### Searching crystals that contain phosphorus for a given minimum direct gap

Here the aim is to find, among 10 crystals that contain phosphorus, one with a minimum direct gap of 0.4 eV, within 0.1 eV. The calculations use vdW-DF3-opt2 in Quantum ESPRESSO and cover one candidate at a time.

The table below lists the mean atomic mass of each candidate. These values are already known.

| candidate | structure | mean atomic mass (u) |
|---|---|---|
| Ga4AsP3 | P-43m | 56 |
| PH13C16O2 | P-1 | 8 |
| Ga4SbP3 | P-43m | 62 |
| Al3Ga2InP6 | P3m1 | 43 |
| AlInP2 | Pmn2_1 | 51 |
| AlGaSbP | P3m1 | 62 |
| BP | zinc blende | 21 |
| ZnSiSbP | I2_12_12_1 | 62 |
| AlIn2P3 | Imm2 | 58 |
| BP | wurtzite | 21 |

The choice is guided by earlier results. For crystals that contain phosphorus, those with a higher mean atomic mass mostly show a smaller minimum direct gap. The first calculation is for PH13C16O2. Its minimum direct gap is 1.2 eV. Since this is too high, BP (zinc blende) is chosen next. Its mean atomic mass, 21 u, is higher. It gives 3.4 eV. Against the rule of thumb, BP (zinc blende) moved the result away from the target. So the mean atomic mass is only a rough guide. The search goes on. Since the value was too high, Ga4SbP3 was calculated next, its mean atomic mass of 62 u being higher. The result was 0.3 eV. So this crystal meets the target of 0.4 eV. The search stops.